Picking a crystal from the crystals of space group Pm by its minimum direct gap

Goal: among 12 crystals of space group Pm, one with a minimum direct gap of 0.39 eV, within 0.05 eV. I run LDA in CP2K 2026.2 on the candidates one after the other.

Listing the volume per atom of each candidate, taken from calculations done before:

```
candidate      volume per atom (Å³)
Ga8Se7S                      23.306
ScIn3N4                      14.892
AlGa5Sb6                     27.880
CdGeH2O4                      8.620
Sb4Se3S3                     24.748
Pb6Te2Se3S                   28.223
AlInAsP                      23.561
Bi2Sb2Te2Se3S                27.756
Al3GaSb2AsP                  24.427
Mo2SeS3                      17.514
MgGaInSnN4                   13.350
Al8As3P5                     20.842
```

I go by a trend among crystals of space group Pm: a larger volume per atom usually comes with a smaller minimum direct gap. The first candidate is Al3GaSb2AsP, and its minimum direct gap comes out as 0.77 eV. Above target. Next candidate: AlGa5Sb6, volume per atom 27.880 Å³, which is larger. It gives 0.28 eV. By a straight line through the last two points, the target lies at a volume per atom of about 27.105 Å³. Of the candidates left, Bi2Sb2Te2Se3S is closest with 27.756 Å³. It gives 0.37 eV. That matches 0.39 eV within tolerance, so I have my crystal.